The task: find the biaxial strain in the (001) plane at which Si3C5 (P-43m) has a minimum direct gap of 1.45 eV, give or take 0.02 eV. Each trial is a PBE+D3 calculation run in CP2K 2026.2. For this exercise, a calculation can be done at -2.25, -1.5, -0.75 and 0 %, but not in between or beyond these values.

We start at 0 %. The result is 1.48 eV. We began at one end of the range and got a value above the target. The search can only continue in one direction now. Trying -1.5 % gives 1.31 eV. The results at -1.5 % and 0 % lie on either side of the target. A run at -0.75 %, between them, gives 1.40 eV. Neither -0.75 % nor 0 % gives a result within the tolerance, although the target of 1.45 eV lies between them and they are neighbouring settings. The nearer one is 0 %, at 1.48 eV. If we join the two results with a straight line, the target is reached at about -0.28 %.